The task is to find, among 14 crystals of space group I-42m, a crystal whose band gap is 2.23 eV, with a tolerance of 0.10 eV. Each candidate is calculated in turn using LDA in CP2K 2026.2. Before these calculations, the structures were relaxed with PBEsol.

The table below gives the mean atomic mass of each candidate, which is known in advance.

| candidate | mean atomic mass (u) |
|---|---|
| LaYAl2O6 | 37.78 |
| RbYSn2O6 | 50.78 |
| LaAl2BiO6 | 49.78 |
| Ga4GeSn3 | 88.46 |
| Na2MnGeS4 | 37.72 |
| KYSn2O6 | 46.14 |
| GaIn3Te4 | 115.57 |
| CoCu2SnS4 | 54.12 |
| CdCu2SnS4 | 60.81 |
| CsYSn2O6 | 55.52 |
| YTlSn2O6 | 62.67 |
| AlGaAg2S4 | 55.09 |
| ZrTi3O8 | 30.23 |
| MnCu2SnS4 | 53.62 |

For crystals of space group I-42m, previous results indicate that the band gap is mostly smaller where the mean atomic mass is higher. The search makes use of this when choosing the next crystal. Starting with Ga4GeSn3, we obtain a band gap of 0.00 eV. As the result lies below the target, the next choice is LaAl2BiO6, with a lower mean atomic mass of 49.78 u. It gives 2.29 eV. The result fits the target, so this is the crystal in question. In all, two runs were made.